### A crystal with a target Young's modulus from a set of crystals that contain lanthanum

Among 15 crystals that contain lanthanum, we search for one with a Young's modulus of 219.1 GPa, within 7.0 GPa. Candidates are calculated one at a time with PBE in the unnamed code.

Earlier calculations give the formation energy of each candidate, listed below.

| candidate | structure | formation energy (eV/atom) |
|---|---|---|
| La4Se3S | Pm-3m | -2.02 |
| LaYNb2O8 | C2 | -3.15 |
| La3In | Cu3Au type | -0.30 |
| La3Mg3GaTl2 | P-6 | -0.42 |
| LaScAl2O6 | P2_1/c | -3.06 |
| LaMg | CsCl type | -0.12 |
| La2MgIn9 | P-3m1 | -0.32 |
| BaLaNi2O6 | P4/mmm | -1.82 |
| LaAs | zinc blende | -1.08 |
| LaY4N5 | R-3m | -1.59 |
| LaAgBiSb | P4/nmm | -0.69 |
| La2Pb | P6_3/mmc | -0.47 |
| La4Zr3HfO14 | R-3m | -3.50 |
| KLaNb2O6 | P4/mmm | -2.73 |
| LaGd3O6 | Pm | -3.40 |

For crystals that contain lanthanum, earlier results show that a higher formation energy mostly goes with a lower Young's modulus, and the choice of candidates follows this.

The first candidate is La2Pb, with a Young's modulus of 44.2 GPa. This is too low, so a crystal with a lower formation energy is next: LaGd3O6, at -3.40 eV/atom. It gives 100.9 GPa. The result is too low. Next is La4Zr3HfO14, whose formation energy is lower (-3.50 eV/atom), giving 214.3 GPa. This is within tolerance of the target, 219.1 GPa, so this crystal is the one sought. The search took three runs.